Selecting from crystals that contain phosphorus by volume per atom

Calculations with PBE in VASP, one candidate at a time, look for a volume per atom of 16.5 Å³ within 0.4 Å³ among 9 crystals that contain phosphorus. The candidates with their known mean atomic mass:

| candidate | mean atomic mass (u) |
|---|---|
| Co10As4P (R-3m) | 61.3 |
| CaRu2P2 (I4/mmm) | 60.8 |
| HfPtP2Cl2 (P2/m) | 84.4 |
| B4Sb2AsP (Pm) | 49.1 |
| Al2Ga3BP6 (Cm) | 38.3 |
| Ta2Nb4AsP5 (Cm) | 80.3 |
| PbPSe3 (P2_1/c) | 95.0 |
| AlIn2AsP2 (Imm2) | 65.6 |
| In2AsP (R-3m) | 83.9 |

The search is guided by earlier results for crystals that contain phosphorus: where the mean atomic mass is higher, the volume per atom is mostly larger as well.

1. The first candidate, PbPSe3, gives 27.4 Å³.
2. Above the target, so a lower mean atomic mass is tried next. B4Sb2AsP, at 49.1 u, gives 15.4 Å³.
3. Below the target, so a higher mean atomic mass is tried next. CaRu2P2, at 60.8 u, gives 16.3 Å³.

Close enough to 16.5 Å³, so this is the crystal sought.